### On the pressure required for a given density of ScNbO4 (P-4m2)

The aim is to find the pressure at which the density of ScNbO4 (P-4m2) equals 5.476 g/cm³, within a tolerance of 0.020 g/cm³. The calculations use PBEsol in SIESTA 5.4.2. The set of settings at which calculations were possible is limited to 0, 5, 10, 15 and 20 GPa.

A first run is made at 0 GPa, giving 5.349 g/cm³.

The search has so far produced a value that is too low. As pressure raises the density, the next run is made at 10 GPa, which returns 5.612 g/cm³.

A straight line through the last two results reaches the target at about 4.8 GPa. The nearest available setting is 5 GPa, which gives 5.485 g/cm³.

With this result inside the tolerance, the search is complete after three runs.